# Picking out one of the films with (11-20) faces that contain arsenic with a given electron affinity

Here there are 9 films with (11-20) faces that contain arsenic, and the goal is the one whose electron affinity comes to 4.262 eV, within 0.040 eV. Each candidate is calculated separately with SCAN, using VASP 6.6.1. The geometries used here come from an earlier relaxation with PBEsol.

Here is the band gap for each candidate, taken from earlier calculations:

| candidate | crystal structure | film | band gap (eV) |
|---|---|---|---|
| AlIn2AsP2(11-20) | P3m1 | 6.1 Å | 0.76 |
| Al3SbAs2(11-20) | P3m1 | 10.3 Å | 0.73 |
| AlGa3AsP3(11-20) | R3m | 3.9 Å | 2.07 |
| Al2SbAs(11-20) | R3m | 8.4 Å | 1.05 |
| In2SbAs(11-20) | P3m1 | 8.9 Å | 1.14 |
| Mg2AsCl(11-20) | R3m | 4.4 Å | 2.02 |
| LiInAsCl(11-20) | R3m | 6.3 Å | 1.30 |
| GaInAs2(11-20) | R3m | 4.2 Å | 1.77 |
| Mg2AsI(11-20) | P3m1 | 8.2 Å | 1.70 |

So, going by earlier results for films with (11-20) faces that contain arsenic, a larger band gap mostly means a smaller electron affinity, and that is how the candidate is chosen.

1. We start with Mg2AsI(11-20), and its electron affinity comes out as 3.377 eV.
2. We're below the target, so we pick Al3SbAs2(11-20), whose band gap of 0.73 eV is smaller. That gives 4.512 eV.
3. A straight line through the last two results puts the target at a band gap of about 0.94 eV. Among the candidates left, Al2SbAs(11-20) comes nearest with 1.05 eV, and it gives 4.243 eV.

That matches the target of 4.262 eV, so this is the crystal the search was after.